TaNbC2 (P-6m2): tuning the Fermi velocity through the pressure

We seek the pressure at which TaNbC2 (P-6m2) has a Fermi velocity of 6.437 ×10⁵ m/s. A deviation of 0.020 ×10⁵ m/s is accepted. The Fermi velocity is calculated with r2SCAN, using VASP 6.6.1. Calculations are available only at the following settings: 0, 5, 10 and 20 GPa.

The search starts at 0 GPa, which gives 6.248 ×10⁵ m/s. The value from the first run is too low. That run used the outermost setting, so nothing lies further in that direction. We therefore turn to 5 GPa, and obtain 6.343 ×10⁵ m/s. Drawing a straight line through the last two points, we expect the target near 9.9 GPa. The run at 10 GPa, the nearest setting, gives 6.431 ×10⁵ m/s. The result is close enough to 6.437 ×10⁵ m/s. The search is complete after three runs.